### Searching among crystals of space group P-4m2 for a chosen minimum optical phonon frequency

The question is which of 10 crystals of space group P-4m2 has a minimum optical phonon frequency of 99 cm⁻¹, to within 10 cm⁻¹. Candidates are calculated one after the other with PW91 in SIESTA. The table below lists the mean nearest-neighbour distance for each candidate. These values come from earlier calculations.

```json
[
  {"candidate": "Cd2TeS", "mean nearest-neighbour distance (Å)": 2.6480},
  {"candidate": "Ti2Pt2SiGe", "mean nearest-neighbour distance (Å)": 2.5690},
  {"candidate": "AlInP2", "mean nearest-neighbour distance (Å)": 2.4526},
  {"candidate": "B2PN", "mean nearest-neighbour distance (Å)": 1.7468},
  {"candidate": "B2AsN", "mean nearest-neighbour distance (Å)": 1.7932},
  {"candidate": "GaInP2", "mean nearest-neighbour distance (Å)": 2.4650},
  {"candidate": "Zn2TeS", "mean nearest-neighbour distance (Å)": 2.4565},
  {"candidate": "InBP2", "mean nearest-neighbour distance (Å)": 2.2053},
  {"candidate": "Mg2TeS", "mean nearest-neighbour distance (Å)": 2.5997},
  {"candidate": "InAuP2", "mean nearest-neighbour distance (Å)": 2.4879}
]
```

For crystals of space group P-4m2, the minimum optical phonon frequency has mostly decreased as the mean nearest-neighbour distance increased in earlier results. The choice of the next candidate follows this pattern.

The first candidate is InBP2. Its minimum optical phonon frequency comes out as 116 cm⁻¹. Too high a value calls for a larger mean nearest-neighbour distance. The candidate AlInP2, with 2.4526 Å, is calculated next and gives 100 cm⁻¹. It meets the target of 99 cm⁻¹ within the tolerance. The search ends after two runs.